To find the biaxial strain in the (10-10) plane at which Mg2SiO4 (P-3m1) attains an in-plane stress of -8.171 GPa, within 0.800 GPa, we performed a series of PBEsol calculations with the unnamed code. Since runs are possible only at -3, -1.5, +1.5 and +3 %, the answer is restricted to these values.

The search started from +1.5 %, which gives a value of 3.786 GPa. It is known that more stretching needs more tensile stress. As the current result was too high, this pointed to -3 % as the next setting, and the run there gave -8.268 GPa. This is close enough to the target of -8.171 GPa to fall within the tolerance, which ended the search.